# Computational screening of crystals of two elements by density

The aim is a density of 5.21 g/cm³ (within 0.30 g/cm³) among 12 crystals of two elements. PET-OMat-S calculations in UPET treat one candidate at a time. Known values of mean atomic mass for all candidates are given in the following table.

| candidate | structure | mean atomic mass (u) |
|---|---|---|
| Ni3Ru | Pmmn | 69 |
| HoAs | rock salt | 120 |
| MnHg3 | P4/mmm | 164 |
| CoSi2 | Cmce | 38 |
| CaMg | R-3m | 32 |
| RhGe | Pnma | 88 |
| W2Ge | I4/mcm | 147 |
| NbN | P-62m | 53 |
| SnO2 | C2/m | 50 |
| TiCo | P4/nmm | 53 |
| CoRu2 | CdI2 type | 87 |
| NbMo | P4/nmm | 94 |

For crystals of two elements, earlier results show that a higher mean atomic mass mostly goes with a higher density. This trend guides the choice of the next candidate.

1. For MnHg3, the first candidate, the calculated density is 12.69 g/cm³.
2. Since the value is too high, Ni3Ru is tried next, having a lower mean atomic mass of 69 u. It yields 9.90 g/cm³.
3. A lower mean atomic mass is needed, and CaMg (32 u) is calculated next, returning 1.64 g/cm³.
4. A straight line through the last two results puts the target at a mean atomic mass of about 48 u. Closest among those left is SnO2 (50 u), which gives 5.72 g/cm³.
5. Next is CoSi2, whose mean atomic mass of 38 u is lower. Its result is 5.08 g/cm³.

The result matches the target of 5.21 g/cm³, so this crystal is the one sought.